Searching films that contain tungsten for a wanted density of states near the Fermi level

Which of 10 films that contain tungsten has a density of states near the Fermi level of 0.584 states/eV per atom, within 0.010 states/eV per atom? We calculate the density of states near the Fermi level for one candidate at a time, with PBE in Quantum ESPRESSO. We start from the mean nearest-neighbour distance values of the candidates, which come from earlier calculations:

```
candidate       crystal structure    film  mean nearest-neighbour distance (Å)
TaW(010)                     Cmmm  13.9 Å                                2.760
PtW(001)                     Pmma  15.0 Å                                2.737
HfCo2WSi2(010)             Pmc2_1  14.1 Å                                2.396
NbW(010)                     Cmmm  18.2 Å                                2.768
RuWO4(100)                   Cmmm   6.8 Å                                1.899
TiVWN3(010)                  Amm2   5.7 Å                                2.023
AgW2(010)                    Fmmm   4.4 Å                                2.598
TaWO4(010)                   Cmmm   3.6 Å                                1.983
WP2(100)                     C2/m   3.7 Å                                2.438
TiWO4(001)                 P2_1/c   7.5 Å                                1.902
```

We can use a trend from earlier results: in films that contain tungsten, a larger mean nearest-neighbour distance usually comes with a higher density of states near the Fermi level.

1. We start with PtW(001). Its density of states near the Fermi level comes out as 0.763 states/eV per atom.
2. Too high. We pick a crystal with a smaller mean nearest-neighbour distance, HfCo2WSi2(010) (2.396 Å), and get 0.686 states/eV per atom.
3. A linear estimate from the last two results points to a mean nearest-neighbour distance near 1.944 Å. The closest remaining candidate is TaWO4(010), at 1.983 Å, which gives 0.474 states/eV per atom.
4. That is too low, so the next crystal should have a larger mean nearest-neighbour distance: TiVWN3(010), with 2.023 Å. It gives 0.584 states/eV per atom.

This crystal meets the target within the tolerance, and the search ends after four runs.